Among 16 films that contain titanium, the search looks for a density of states near the Fermi level of 1.00 states/eV per atom, within 0.04 states/eV per atom. Each candidate receives its own calculation with PBEsol in VASP. The table below lists the mean nearest-neighbour distance for each candidate, taken from earlier calculations.

| candidate | crystal structure | film | mean nearest-neighbour distance (Å) |
|---|---|---|---|
| Ti3Nb3Se2O10(100) | – | 10 Å, Se at the surface | 2.02 |
| TiRh(11-20) | WC type | 8.6 Å | 2.58 |
| Ti2O(11-20) | CdI2 type | 5.9 Å | 2.00 |
| TiNbCN(110) | P4/mmm | 8.7 Å | 2.08 |
| TiW3(100) | C2/m | 8.9 Å | 2.67 |
| TiCd(100) | P4/nmm | 8.6 Å | 2.76 |
| TiAg3(111) | Cu3Au type | 7.1 Å | 2.85 |
| Li2TiNiO4(001) | – | 8 Å, Ni at the surface | 1.98 |
| Ti2O3(10-11) | R-3c | 6.3 Å | 1.89 |
| TiAg(110) | P4/nmm | 6.1 Å | 2.77 |
| TiTaSiGe(11-20) | – | 7 Å, Ge at the surface | 2.50 |
| TiSiGe(110) | C2/c | 7.6 Å | 2.54 |
| Ti2NO(11-20) | R-3m | 9.0 Å | 2.02 |
| TiAl(101) | P4/mmm | 6.9 Å | 2.74 |
| ZrTiSi2(100) | Pmn2_1 | 5.5 Å | 2.49 |
| Ti2CN(010) | Pmmn | 6.4 Å | 2.07 |

For films that contain titanium, earlier results link a larger mean nearest-neighbour distance to a higher density of states near the Fermi level in most cases. The choice of the next candidate follows this trend. A calculation for TiTaSiGe(11-20), the first candidate, gives a density of states near the Fermi level of 0.83 states/eV per atom. The value is too low, so TiW3(100), with a larger mean nearest-neighbour distance of 2.67 Å, comes next and gives 0.96 states/eV per atom. This crystal meets the target of 1.00 states/eV per atom, so no further candidate follows.